Our question concerns WS3 (ReO3 type): what biaxial strain in the (111) plane brings its strain normal to the plane to 2.0 %, give or take 0.3 %? To find out, we run r2SCAN calculations in VASP. Only -2.4, -1.2, +1.2 and +2.4 % are available as settings for the runs, and any answer must be chosen from among them.

We begin with a run at -2.4 %, which gives 2.9 %. Our current result is too high, and we know that a crystal that is stretched in a plane usually gets thinner across it. This tells us which side of the range to search, and the next run, with +1.2 %, gives -1.4 %.

If we draw a straight line through the two most recent results, it meets the target near -1.6 %. We therefore run at -1.2 %, the closest setting we can use, and get 1.4 %. Although the target of 2.0 % lies between the results for -2.4 % and -1.2 %, which are neighbours among the available settings, neither result is close enough to count. The best we can report is -1.2 %, giving 1.4 %. Interpolating linearly between the two results suggests that the target would be reached at about -1.7 %.